SevenNet-l3i5 calculations in SevenNet 0.13.0 are run on 10 crystals of space group Pmm2 that contain tin, one at a time, until one shows a Young's modulus of 75.1 GPa within 3.0 GPa. The table lists the volume per atom of each candidate, taken from earlier calculations.

| candidate | volume per atom (Å³) |
|---|---|
| Ag3Pd3Sn2 | 17.68 |
| Ni3Ag2AuSn2 | 15.96 |
| NiAg2Sn | 17.15 |
| BaSrTiSnO6 | 13.63 |
| Cu3Pd3Sn2 | 15.62 |
| Ni3CuAg2Sn2 | 15.16 |
| AlNi2Cu3AgSn | 13.77 |
| Cu3Pt3SnSb | 15.95 |
| NiCu5Sn2 | 14.13 |
| SrZr2SnO6 | 15.06 |

Earlier calculations on crystals of space group Pmm2 that contain tin show volumes per atom and Young's moduli mostly moving in opposite directions: a larger volume per atom tends to come with a lower Young's modulus. The search relies on this.

1. For Cu3Pd3Sn2, the first candidate, the calculated Young's modulus is 67.0 GPa.
2. The last result is below the target, so SrZr2SnO6 follows, whose volume per atom of 15.06 Å³ is smaller. It yields 116.0 GPa.
3. The last two results, joined by a straight line, point to a volume per atom of roughly 15.53 Å³. Among those left, Ni3CuAg2Sn2 is closest at 15.16 Å³, and its result is 78.0 GPa.

That matches the target of 75.1 GPa, and the search among the crystals stops here.